**WO3 (P4/nmm): finding the share of O replaced by S that gives a chosen volume per atom**

We seek the share of O replaced by S at which the volume per atom of WO3 (P4/nmm) comes to 29.581 Å³, within 0.800 Å³. Each run is a calculation with PBEsol in the unnamed plane-wave code. Only the settings 0, 16.7, 50, 83.3 and 100 % can be computed.

Starting at 0 %, we obtain 13.886 Å³. With the first run at the edge of the range and its value too low, one side of the range is closed. The next run is at 16.7 %. Its value is 17.779 Å³. A linear estimate from the last two runs puts the target near 67 %. We run at 83.3 %, the closest available setting, and obtain 26.065 Å³. A further step in the same direction is needed. The run at 100 % gives 29.265 Å³. The result falls within the tolerance around the target. The search is complete after four runs.